Strain along [111] under uniaxial stress as a means of setting the band gap of AlN (zinc blende)

For AlN (zinc blende), we seek the strain along [111] under uniaxial stress that brings the band gap to 3.12 eV, allowing a deviation of 0.01 eV. The values come from VASP 6.6.1 calculations with PBEsol. Calculations are available at 0, +0.8, +1.6 and +2.4 % and at no other settings.

The search opens with a run at 0 %, which gives 3.18 eV. The first run was placed at one end of the range of settings, and its result came out too high. Only settings on one side are left to try, so the search moves to +0.8 %, which gives 3.15 eV. Drawing a straight line through the two latest points, one expects the target at roughly +1.60 %. At +1.6 %, the nearest setting available, the calculation gives 3.12 eV. That is close enough to the target of 3.12 eV, so no further run is needed.